## Looking through crystals of space group P-62m for the right elastic constant C33

Among 9 crystals of space group P-62m, I'm looking for one whose elastic constant C33 comes to 283 GPa, within 6 GPa. Method: SevenNet-0 in SevenNet 0.13.0, one candidate per run.

We already have the volume per atom for all candidates from earlier calculations:

```json
[
  {"candidate": "Zr10Al3Sn3", "volume per atom (Å³)": 22.2},
  {"candidate": "Mg2SnF6", "volume per atom (Å³)": 14.0},
  {"candidate": "Hf2P", "volume per atom (Å³)": 18.0},
  {"candidate": "CoWGe", "volume per atom (Å³)": 13.5},
  {"candidate": "Ni6Si2Ge", "volume per atom (Å³)": 11.5},
  {"candidate": "Zr10Al3As3", "volume per atom (Å³)": 20.5},
  {"candidate": "ThAlRh", "volume per atom (Å³)": 20.8},
  {"candidate": "TaNbN2", "volume per atom (Å³)": 11.0},
  {"candidate": "Zr10Al3P3", "volume per atom (Å³)": 19.8}
]
```

Guide for the choice: in earlier results for crystals of space group P-62m, those with a larger volume per atom mostly have a lower elastic constant C33. Candidate 1 is Zr10Al3P3, with an elastic constant C33 of 127 GPa. The result is below the target, so the next candidate should have a smaller volume per atom. Mg2SnF6 has 14.0 Å³ and comes out at 90 GPa. With Mg2SnF6, the result moved off target despite its volume per atom. The search goes on. Since the value is below the target, we try TaNbN2, with a smaller volume per atom of 11.0 Å³. This gives 758 GPa. A straight line through the last two results puts the target at a volume per atom of about 13.1 Å³. Among the remaining candidates, CoWGe comes nearest, at 13.5 Å³. It gives 285 GPa. So this crystal is the one, and no further candidates need checking.